We want the mean nearest-neighbour distance of Ta3Ni2Si (Fd-3m) to be 2.5112 Å, give or take 0.0020 Å. The setting we change is the pressure. Each run is a PBEsol calculation in VASP 6.6.1. Only a fixed set of settings can be run: 0, 2.5, 5, 7.5 and 10 GPa.

Our first setting is 0 GPa. It gives 2.5197 Å. With the value too high, we look to what we know: pressure usually brings the atoms closer together. This points to 5 GPa, which gives 2.5016 Å.

Draw a straight line through the last two results. It hits the target near 2.3 GPa. We run at 2.5 GPa, the closest setting we have, and get 2.5103 Å. That falls within the tolerance. We are done after three runs.